## Searching crystals of two elements for a given refractive index

I wanted to find, among 10 crystals of two elements, one with a refractive index of 2.65 give or take 0.02. Each candidate was calculated in turn with AM05 in VASP.

The table below lists the band gap of every candidate, as known from earlier calculations.

\begin{tabular}{lr}
\hline
candidate & band gap (eV) \\
\hline
BaSe (rock salt) & 1.96 \\
BeO (zinc blende) & 6.71 \\
NaI (rock salt) & 3.65 \\
SiO2 (Pa-3) & 4.45 \\
BeS (zinc blende) & 3.00 \\
AlN (rock salt) & 4.60 \\
CaS (rock salt) & 2.24 \\
SiC (zinc blende) & 1.23 \\
CaCl2 (fluorite) & 4.84 \\
MgTe (wurtzite) & 2.44 \\
\hline
\end{tabular}

Among crystals of two elements, a larger band gap has mostly gone with a lower refractive index in earlier results. I relied on that when picking candidates.

First I calculated AlN and got 2.27. The value is too low, so MgTe is tried next for its smaller band gap of 2.44 eV. It gives 2.34. That is too low. The next candidate has a smaller band gap. It is BaSe, at 1.96 eV, and it gives 2.31. That result for BaSe goes against the trend, so the band gap alone doesn't decide it. I continued from this point. To bring the value up, SiC is chosen for its smaller band gap (1.23 eV). Result: 2.65. That matches 2.65, so this is the crystal I was after, found in four runs.